The question is which of 13 crystals that contain zinc has a Young's modulus within 6 GPa of 53 GPa. MACE-MPA-0+D3(BJ) calculations in MACE are done for one candidate at a time.

The table below lists the mean nearest-neighbour distance of each candidate, taken from earlier calculations.

```
candidate	mean nearest-neighbour distance (Å)
ZnSnSbP (I2_12_12_1)	2.49
MgZnH4O4 (C2/m)	1.20
ZnCdGeO4 (Pmma)	1.96
ZnCd2Te2S (P3m1)	2.64
ZnTe (P6_222)	2.67
Mg2Zn4Se5S (P3m1)	2.45
MgZnCdTe3 (P3m1)	2.73
Mg2Zn3O5 (I-4m2)	1.98
Zn2Al2GaInO8 (Cm)	1.93
TiZnO3 (C2/m)	1.94
Mg3Zn4O7 (Imm2)	1.98
ZnCdHg2Te4 (Pmm2)	2.74
Zn5HgS6 (P3m1)	2.35
```

The choice was guided by earlier results for crystals that contain zinc, in which a larger mean nearest-neighbour distance mostly comes with a lower Young's modulus. Starting with TiZnO3, the calculated Young's modulus is 176 GPa. Because the result is too high, ZnCdHg2Te4 is calculated next, as its mean nearest-neighbour distance of 2.74 Å is larger. It gives 37 GPa. A straight line through the last two results puts the target at a mean nearest-neighbour distance of about 2.65 Å. Of the crystals left, ZnCd2Te2S comes nearest, at 2.64 Å, and gives 28 GPa. The value for ZnCd2Te2S is further from the target than expected from its mean nearest-neighbour distance, which shows that mean nearest-neighbour distance is not all that counts. Because the result is too low, Mg2Zn4Se5S is calculated next, as its mean nearest-neighbour distance of 2.45 Å is smaller. It gives 58 GPa. This crystal is therefore the one that was looked for.